## Searching among crystals of four elements for a chosen elastic constant C44

Suppose we need a crystal with an elastic constant C44 of 92 GPa, within 4 GPa, from a set of 16 crystals of four elements. Calculations with r2SCAN+rVV10 in VASP are done for one candidate after another.

The following table gives the mean nearest-neighbour distance of the candidates, as found in earlier calculations.

| candidate | structure | mean nearest-neighbour distance (Å) |
|---|---|---|
| SrTi2PbO6 | Fm-3m | 2.12 |
| BaGaO2F | P4/mmm | 2.15 |
| BaScO2F | P4/mmm | 2.25 |
| InCuAgPd | F-43m | 2.74 |
| Ba2NiMoO6 | Fm-3m | 2.12 |
| InBSbP | R3m | 2.19 |
| MgCdHgSe3 | P3m1 | 2.61 |
| WSnSe2S2 | P3m1 | 2.53 |
| Y6AlGaC2 | Fm-3m | 2.63 |
| CuAgPdSn | F-43m | 2.75 |
| MgCdHgS3 | P3m1 | 2.49 |
| WMoTe2S2 | P-6m2 | 2.57 |
| ZrHfSeS3 | P3m1 | 2.57 |
| MgCdHgTe3 | P3m1 | 2.81 |
| PtSnSe2S2 | P3m1 | 2.53 |
| BaSrTi2O6 | Fm-3m | 2.14 |

Earlier results help here. Among crystals of four elements, those whose mean nearest-neighbour distance is larger mostly have an elastic constant C44 that is lower, and this guides the choice. We begin with SrTi2PbO6, which gives 116 GPa. The value lies above the target, so the next candidate should have a larger mean nearest-neighbour distance. We choose BaScO2F (2.25 Å) and obtain 66 GPa. A straight line through the last two results puts the target at a mean nearest-neighbour distance of about 2.18 Å. Of the remaining candidates, InBSbP comes nearest with 2.19 Å, and it gives 39 GPa. The result for InBSbP moved away from the target, against the rule of thumb, so the mean nearest-neighbour distance is evidently not all that matters. Since the result is too low, we move to BaSrTi2O6, whose mean nearest-neighbour distance of 2.14 Å is smaller. Its result is 129 GPa. From a linear estimate based on the last two candidates, a mean nearest-neighbour distance of about 2.16 Å should meet the target. The nearest remaining crystal is BaGaO2F, with 2.15 Å, and its result is 90 GPa. This is the crystal we wanted, and the search ended after five runs.